The target is an ionisation energy of 5.37 eV for AlN (P6_3/mmc), with a tolerance of 0.02 eV. The thickness of a film with (11-20) faces is varied between runs, each calculated with HSE06@PBE in GPAW. Structural relaxation preceded the calculations and was carried out with PBEsol. At settings other than 6.6, 9.9, 13.2 and 16.5 Å, no runs could be done.

The first run, at 13.2 Å, gives 5.42 eV. As the value is too high and its dependence on the setting is not yet known, a second calculation is performed at 9.9 Å. It yields 5.51 eV. Since the result departed from the target, the direction is reversed and the next run is at 16.5 Å. It yields 5.37 eV. With this value the tolerance is met, and the search is complete.